## Matching a target Fermi velocity across crystals of the WC type

Which of 13 crystals of the WC type has a Fermi velocity of 4.2 ×10⁵ m/s, within 0.2 ×10⁵ m/s? We calculate the Fermi velocity one candidate at a time with PBE in CP2K 2026.2. The crystal structures used here are relaxed beforehand with PBEsol. The known mean atomic mass of every candidate appears in the following table.

| candidate | mean atomic mass (u) |
|---|---|
| CoAg | 83.4 |
| TiRh | 75.4 |
| VAl | 39.0 |
| AuPd | 151.7 |
| WP | 107.4 |
| TiS | 40.0 |
| TiRu | 74.5 |
| LiRh | 54.9 |
| TiCo | 53.4 |
| RhMo | 99.4 |
| TiAl | 37.4 |
| TaC | 96.5 |
| WN | 98.9 |

The choice of candidates follows earlier results for crystals of the WC type, in which those with a higher mean atomic mass mostly show a higher Fermi velocity. We start with WN, which gives 7.3 ×10⁵ m/s. Since the value is too high, we try TiAl, which has a lower mean atomic mass (37.4 u). It gives 3.0 ×10⁵ m/s. From the last two points, a straight line gave about 54.6 u for the mean atomic mass at the target. LiRh, with 54.9 u, was nearest among those left and gave 4.3 ×10⁵ m/s. So this crystal is the one we look for, found after three runs.